**On the biaxial strain in the (100) plane required for a prescribed strain normal to the plane of Mg2Zn2SeS3 (Amm2)**

At which biaxial strain in the (100) plane does the strain normal to the plane of Mg2Zn2SeS3 (Amm2) attain 1.574 %, within a tolerance of 0.200 %? This question is addressed by optB88-vdW calculations in SIESTA 5.4.2. Runs could be performed exclusively at -2, -1, +1 and +2 %, and no intermediate settings were considered.

The search starts at +2 % and returns -1.399 %. The value obtained so far is too low. Since a crystal that is stretched in a plane usually gets thinner across it, the next run used +1 %, which gave -0.759 %. From a linear estimate through the last two points, the target is expected near -2.6 %. We therefore run at -2 %, the closest available setting, and obtain 1.653 %. With this result inside the tolerance, the search is complete after three runs in total.